### Locating a prescribed mean nearest-neighbour distance within crystals of space group P-31m that contain carbon

The aim is to find, among 9 crystals of space group P-31m that contain carbon, one with a mean nearest-neighbour distance of 1.701 Å, within 0.020 Å. Candidates are calculated one after the other with r2SCAN in the unnamed plane-wave code.

The mean atomic mass of every candidate is already known and is listed below.

| candidate | mean atomic mass (u) |
|---|---|
| Mn2FeC6N6 | 21.5 |
| Mo2C | 68.0 |
| Nb6CN2 | 66.4 |
| Ta6CN2 | 125.1 |
| Nb2C | 65.9 |
| Ta2C | 124.6 |
| Mn2FeP6C6 | 28.2 |
| W2C | 126.6 |
| V6CN2 | 38.4 |

The choice of the next candidate follows a trend from earlier results for crystals of space group P-31m that contain carbon: where the mean atomic mass is higher, the mean nearest-neighbour distance is mostly larger as well. The first candidate is Mo2C. Its mean nearest-neighbour distance comes out as 2.103 Å. The result exceeds the target. Next comes Mn2FeC6N6, whose mean atomic mass is lower at 21.5 u. Result: 1.362 Å. Linear estimate from the last two results: a mean atomic mass of about 42.8 u. The closest remaining candidate is V6CN2, at 38.4 u. Result: 1.987 Å. By a linear estimate, the target corresponds to a mean atomic mass of about 30.7 u. Among the remaining crystals, Mn2FeP6C6 at 28.2 u is closest. It gives 1.711 Å. This crystal is the one sought, and the search stops after four runs.